Searching crystals of space group P4/mcc that contain oxygen for a target band gap

Using PBE in VASP 6.6.1, we calculate the band gap of 10 crystals of space group P4/mcc that contain oxygen one by one until one reaches 2.41 eV, within 0.10 eV. Previous calculations provide the mean nearest-neighbour distance of each candidate. They are listed in the table below.

| candidate | mean nearest-neighbour distance (Å) |
|---|---|
| Sr2TiSnO6 | 2.12 |
| NbRuPb2O6 | 2.14 |
| Sr2ZrSnO6 | 2.20 |
| Sr2HfSnO6 | 2.19 |
| Sr2ZrHfO6 | 2.20 |
| Sr2HfTiO6 | 2.13 |
| NbO4 | 1.62 |
| Sr2ZrRuO6 | 2.15 |
| Sr2RuSnO6 | 2.14 |
| Sr2TiRuO6 | 2.11 |

Earlier data on crystals of space group P4/mcc that contain oxygen show a tendency that helps here. Those with a larger mean nearest-neighbour distance mostly also have a larger band gap, and the next candidate is chosen accordingly.

1. We begin with Sr2HfTiO6. Its band gap comes out as 2.58 eV.
2. The value is too high. A smaller mean nearest-neighbour distance should help, so Sr2TiRuO6 (2.11 Å) is next. Its result is 0.00 eV.
3. The value is too low. A larger mean nearest-neighbour distance should help, so Sr2TiSnO6 (2.12 Å) is next. Its result is 2.43 eV.

That is within the tolerance of the target, and this crystal is the one we wanted.